The task is to find, among 9 crystals of the CsCl type, one whose density equals 11.72 g/cm³ within 0.30 g/cm³. Calculations with PBEsol in GPAW 26.7.0 are done one candidate at a time. Below, the candidates appear with their known mean atomic mass.

<table>
<tr><th>candidate</th><th>mean atomic mass (u)</th></tr>
<tr><td>HfIn</td><td>146.66</td></tr>
<tr><td>AlNi</td><td>42.84</td></tr>
<tr><td>FePd</td><td>81.13</td></tr>
<tr><td>VMn</td><td>52.94</td></tr>
<tr><td>NbRu</td><td>96.99</td></tr>
<tr><td>NaHg</td><td>111.79</td></tr>
<tr><td>NaZn</td><td>44.18</td></tr>
<tr><td>NaCd</td><td>67.70</td></tr>
<tr><td>FePt</td><td>125.46</td></tr>
</table>

The choice is guided by a trend. For crystals of the CsCl type, those with a higher mean atomic mass mostly show a higher density.

We begin with VMn. The result is 7.63 g/cm³.

The result lies below the target. We therefore turn to a crystal with a higher mean atomic mass: NbRu, at 96.99 u. Its value is 10.44 g/cm³.

On a linear estimate, the target corresponds to a mean atomic mass of about 117.06 u. The nearest remaining candidate is NaHg, with a mean atomic mass of 111.79 u. It yields 7.62 g/cm³.

The result for NaHg moved away from the target, against the rule of thumb. The mean atomic mass is not all that counts. The search continues. Since the result lies below the target, a crystal with a higher mean atomic mass is taken next: HfIn, at 146.66 u, which gives 11.57 g/cm³.

The search is complete after four runs. This is the crystal sought.